Using WC in SIESTA 5.4.2, I searched for the pressure at which the calculated minimum direct gap of Cs2LiSbI6 (Fm-3m) equals 2.05 eV to within 0.01 eV. Calculations can be carried out only at the following settings: 0, 1.5, 3 and 6 GPa.

The initial calculation at 0 GPa resulted in 1.98 eV.

My first run, at an end of the range of settings, fell short of the target. With every remaining setting on one side of it, I continued with 1.5 GPa and obtained 2.03 eV.

The last step moved in the right direction but not far enough, so I went on to 6 GPa, which gave 2.09 eV.

A linear estimate from the last two runs places the target near 3.0 GPa. I therefore ran at 3 GPa, the closest setting available, and obtained 2.05 eV.

The result agrees with the target within the tolerance, and the search was complete after four runs.